We look for the biaxial strain in the (0001) plane at which the minimum direct gap of Sb2Te3 (R-3m) reaches 0.374 eV, within 0.005 eV, using r2SCAN+rVV10 in VASP. Only the settings -3, -1.5, 0 and +1.5 % are available for runs.

First, at 0 %: 0.280 eV. The value is below the target. With only one point, the direction is unclear, so we try +1.5 % and get 0.173 eV. The linear estimate from the last two runs is about -1.3 %. At -1.5 %, the nearest setting available, the result is 0.377 eV. That is close enough to the target of 0.374 eV, and the search stops here.